Here is how I searched 15 crystals that contain selenium for a density of 9.209 g/cm³, within 0.200 g/cm³. The runs used PBEsol in VASP, one candidate at a time. These are the known mean atomic masses of the candidates:

<table>
<tr><th>candidate</th><th>mean atomic mass (u)</th></tr>
<tr><td>MgZnHgSe3 (P3m1)</td><td>87.86</td></tr>
<tr><td>RhSbSe (P2_13)</td><td>101.21</td></tr>
<tr><td>ZrSe (WC type)</td><td>85.10</td></tr>
<tr><td>Hg6Te3SeS2 (P31m)</td><td>144.12</td></tr>
<tr><td>Zr2HfVSe8 (Amm2)</td><td>86.97</td></tr>
<tr><td>ZnCd2Te2Se (P3m1)</td><td>104.06</td></tr>
<tr><td>KVSe2 (C2/c)</td><td>62.00</td></tr>
<tr><td>BeSnSeS (P3m1)</td><td>59.69</td></tr>
<tr><td>Y3AsSe3 (R3m)</td><td>82.65</td></tr>
<tr><td>Ta3MoSe6 (R3)</td><td>111.26</td></tr>
<tr><td>LaAlSe3 (P6_3/mmc)</td><td>80.56</td></tr>
<tr><td>Zn2Cu4GeSnSe8 (C2)</td><td>75.50</td></tr>
<tr><td>Zn5HgSe6 (Pm)</td><td>83.44</td></tr>
<tr><td>MgCd4Te3Se2 (Imm2)</td><td>101.47</td></tr>
<tr><td>LaBiSe2O (P4/nmm)</td><td>104.37</td></tr>
</table>

Among crystals that contain selenium, a higher mean atomic mass mostly goes with a higher density. That guides the choice here. First up was ZnCd2Te2Se. The result was 5.746 g/cm³. Too low. Next was Ta3MoSe6, with a higher mean atomic mass of 111.26 u. The result was 9.346 g/cm³. This one fits, so I stopped here.